Which of 13 crystals of space group P4/mbm has a transverse speed of sound of 3.523 km/s, within 0.100 km/s? Candidates are calculated one at a time with PET-OMat-S in UPET 0.3.1.

The following table gives the volume per atom of every candidate. These values come from earlier calculations.

```
candidate  volume per atom (Å³)
Gd2AgGe2                 22.549
Sc2Pd2Pb                 19.939
MnFeB                     8.858
Ti2RuSi2                 14.697
Lu2Pd2Sn                 21.090
Hf3Ga2                   19.394
Ti2CrB2                  10.716
ReMoO6                   13.725
Zr2TaSi2                 17.723
Ta2NbB2                  12.774
Y2TiGe2                  21.862
TaNb2B2                  12.826
Y2AgGe2                  21.910
```

Earlier results for crystals of space group P4/mbm show that those with a larger volume per atom mostly have a lower transverse speed of sound. This was used to guide the choice. For the first candidate, TaNb2B2, the result is 4.075 km/s. The value is above the target, and Ti2RuSi2, with a larger volume per atom of 14.697 Å³, is tried next. It gives 4.054 km/s. Too high a value calls for a larger volume per atom. The next candidate, Zr2TaSi2 with 17.723 Å³, gives 3.487 km/s. Since the result agrees with 3.523 km/s, this crystal is the one that was looked for.